For FeCu2SiTe4 (Fmm2), I need the biaxial strain in the (001) plane that brings the volume per atom to 25.01 Å³, within 0.03 Å³. The runs use PBEsol in GPAW. Only -1.6, -0.8, 0, +0.8 and +1.6 % can be computed, so I stay with those.

At -0.8 % the result is 25.18 Å³.

I need to correct a value that is too high. Given that stretching a crystal usually gives it more volume, the setting to try is -1.6 %. It yields 25.01 Å³.

This result is within the tolerance, so no further runs are needed.